## Electron affinity among single layers

Out of 13 single layers, which one has an electron affinity of 5.25 eV (within 0.06 eV)? To find out, we calculated the electron affinity for the candidates one after the other, using rev-vdW-DF2 in CP2K 2026.2. For the crystal structures we relied on a previous relaxation done with PBE+D3(BJ). We start from the band gaps of the candidates, which were calculated before:

| candidate | band gap (eV) |
|---|---|
| W2MoS6 | 1.86 |
| ZrHfSn2S8 | 1.30 |
| ZrHf3S8 | 1.19 |
| ZrHfS4 | 1.12 |
| ZrHf2Ti2S10 | 0.62 |
| Pt3SnSe6S2 | 0.93 |
| HfPtS4 | 0.87 |
| HfS2 | 1.28 |
| Hf3Se5S | 0.69 |
| InSe | 1.61 |
| PtSe2 | 1.35 |
| ReSeS | 1.35 |
| ZnPS3 | 2.16 |

Among single layers, earlier results show that a smaller electron affinity is mostly found where the band gap is larger. This guided our choice.

For ReSeS, our first candidate, we get an electron affinity of 4.04 eV. This is too low, so next we tried a crystal with a smaller band gap: ZrHf2Ti2S10, whose band gap is 0.62 eV. It gives 5.78 eV. Drawing a straight line through the two latest results, we expect the target near a band gap of 0.84 eV. The closest remaining candidate is HfPtS4 at 0.87 eV, which gives 5.24 eV. This matches 5.25 eV within the tolerance, so the search is over.